At which biaxial strain in the (001) plane does the strain normal to the plane of BaS (rock salt) reach -0.17 %, within 0.03 %? We answer this with PET-OMAD-S calculations in UPET 0.3.1. Runs are only possible at the settings -1, -0.5, +0.5 and +1 %.

At +1 %, the calculation gives -0.33 %. The value so far is too low. Since a crystal that is stretched in a plane usually gets thinner across it, the next setting is -0.5 %, which gives 0.19 %. The last two runs, joined by a straight line, point to about +0.54 %. The closest setting we can use is +0.5 %, giving -0.16 %. The search ends at +0.5 % with -0.16 %, matching -0.17 %, after three runs.